At which biaxial strain in the (0001) plane does the density of Ga3InSe3S (P3m1) reach 5.000 g/cm³? A deviation of 0.020 g/cm³ is allowed. The runs use PBE+D3(BJ) in the unnamed plane-wave code. The settings at which a calculation may be performed are restricted to -2.4, -1.2, 0, +1.2 and +2.4 %.

The search begins at 0 %. There the value is 4.926 g/cm³. So far the result was too low. It is known that stretching a crystal usually lowers its density. That pointed to -2.4 % as the next setting. The run gave 5.108 g/cm³. A linear estimate from the last two runs points to about -1.0 %. The run at -1.2 % is the nearest possible. Its value is 5.014 g/cm³. This result is within the tolerance. In total the search used three runs.